This search looks among 10 crystals that contain fluorine for one with a volume per atom of 20.8 Å³, within 0.5 Å³. Candidates are calculated one by one with PBEsol in VASP.

The mean atomic mass is known for all candidates. It is listed below.

| candidate | structure | mean atomic mass (u) |
|---|---|---|
| K4Mg3CuF12 | P4/mmm | 26.0 |
| LaF2 | P1 | 59.0 |
| Cs2TlF3 | P-3m1 | 87.9 |
| BaCaF4 | R-3m | 42.2 |
| KMgF3 | P4/mmm | 24.1 |
| OF2 | Cmmm | 18.0 |
| NaSnF3 | cubic perovskite | 39.7 |
| KF | zinc blende | 29.0 |
| KF | CsCl type | 29.0 |
| CF4 | Im-3m | 17.6 |

For crystals that contain fluorine, earlier results link the mean atomic mass and the volume per atom. A higher mean atomic mass mostly means a larger volume per atom. The choice of candidates follows this rule.

For KMgF3, the first candidate, the calculated volume per atom is 12.7 Å³.

This is too low, so the next candidate has a higher mean atomic mass: LaF2, with 59.0 u. It gives 19.0 Å³.

The value falls short of the target. Cs2TlF3, whose mean atomic mass is higher at 87.9 u, is calculated next. It gives 24.5 Å³.

The screening stops here with no hit. By the guiding rule and the data so far, the mean atomic mass of the wanted crystal should lie between 59.0 u and 87.9 u. Among the untried candidates, none has a mean atomic mass in this window. The closest value came from LaF2: 19.0 Å³.